# Target maximum zone-centre phonon frequency without LO shift within crystals of space group P3m1

Which of these 13 crystals of space group P3m1 has a maximum zone-centre phonon frequency without LO shift of 685.75 cm⁻¹, give or take 30.00 cm⁻¹? We work through them one by one with MACE-MPA-0 runs in MACE.

Below is the mean nearest-neighbour distance per candidate, as found in earlier calculations.

\begin{tabular}{lr}
\hline
candidate & mean nearest-neighbour distance (Å) \\
\hline
ScAlGaN3 & 2.1246 \\
TaCr4CN4 & 2.0496 \\
Mg3Cd3SeS5 & 2.5225 \\
LaGdSeO2 & 2.4892 \\
TaGeSnC & 2.2900 \\
Al2Ga6SbAs7 & 2.4937 \\
Mn2BeSeS2 & 2.2701 \\
VMoSiC & 2.2268 \\
Hg6TeSe3S2 & 2.6800 \\
InB5Sb4N2 & 1.9885 \\
Al5Ga2BN8 & 1.8444 \\
CoNiMo2 & 2.5460 \\
In2CS & 2.2792 \\
\hline
\end{tabular}

For crystals of space group P3m1, past results show mean nearest-neighbour distance and maximum zone-centre phonon frequency without LO shift mostly moving in opposite directions: a larger mean nearest-neighbour distance, a lower maximum zone-centre phonon frequency without LO shift. That steers the search.

The first run is Al2Ga6SbAs7, giving 329.75 cm⁻¹. Below target. Next is ScAlGaN3, with a smaller mean nearest-neighbour distance (2.1246 Å). Result: 667.64 cm⁻¹. So this crystal is the one the search was after. Done after two runs.